**Finding the biaxial strain in the (0001) plane that gives BaLiP (P-62m) a chosen mean nearest-neighbour distance**

The question here is at which biaxial strain in the (0001) plane the mean nearest-neighbour distance of BaLiP (P-62m) reaches 3.017 Å, within 0.002 Å. We answer it with MACE-MPA-0 calculations in MACE. The list of possible settings is short: 0, +0.8, +1.6 and +2.4 %. Nothing outside that list can be run.

A first run at 0 % gives 3.007 Å. The result is too low. It helps to recall that stretching a crystal usually moves its atoms apart. Following that, we try +1.6 %, which gives 3.027 Å. A straight line through the two most recent points crosses the target at about +0.80 %. Running at the nearest setting, +0.8 %, gives 3.017 Å. This result is close enough to the target of 3.017 Å, which ends the search.